Target: a Young's modulus of 352 GPa, within 10 GPa. Candidates: 14 crystals of two elements. Method: PET-MAD-S 1.6+D3(BJ) in UPET, one calculation at a time. From earlier calculations, the mean nearest-neighbour distance is known for every candidate. It is listed below.

```
candidate,mean nearest-neighbour distance (Å)
Ge3N4 (Fd-3m),1.911
SrSe (rock salt),3.116
SnSe2 (CdI2 type),2.712
Bi2Se3 (R-3m),2.893
GeC (zinc blende),1.972
GeC (P3m1),1.971
TaP (I4_1md),2.512
CaF2 (fluorite),2.352
MgF2 (fluorite),2.122
SnC (zinc blende),2.180
BiBr3 (C2/m),2.872
InP (zinc blende),2.544
HfO2 (P4_2/nmc),2.056
MgTe (rock salt),2.952
```

Earlier data on crystals of two elements help here. Those with a larger mean nearest-neighbour distance tend to have a lower Young's modulus. So the mean nearest-neighbour distance points to the next candidate.

Bi2Se3 is calculated first. It gives 48 GPa.

The last result is too low. So a crystal with a smaller mean nearest-neighbour distance is next: GeC (P3m1), with 1.971 Å. It gives 355 GPa.

That is close enough to 352 GPa. This crystal is the answer.